Task: find the pressure at which the lattice parameter c of LaCuO2 (R-3m) reaches 16.802 Å, within 0.010 Å. Calculations with CHGNet 0.3.0 in the chgnet package answer this. Runs are possible only at 0, 4, 8 and 16 GPa.

At 0 GPa, the result is 16.999 Å.

Pressure usually shortens the lattice parameters. As the value is too high, 8 GPa is the next setting to try. It gives 16.803 Å.

With this result inside the tolerance, the search ends. It took two runs.